# How the pressure can bring MoPI (P-6m2) to a wanted density

The aim of this part is to find the pressure at which the density of MoPI (P-6m2) reaches 6.79 g/cm³, to within 0.02 g/cm³, using rev-vdW-DF2 calculations in VASP. Only the settings 0, 1, 2 and 4 GPa were available for the runs.

Starting at 2 GPa, the calculation returns 7.03 g/cm³. Physics gives a clear hint here: pressure raises the density. With the value too high, the next setting to try was 0 GPa, and it produced 6.80 g/cm³. As this falls within the allowed deviation from 6.79 g/cm³, the search stopped here, having taken two runs in total.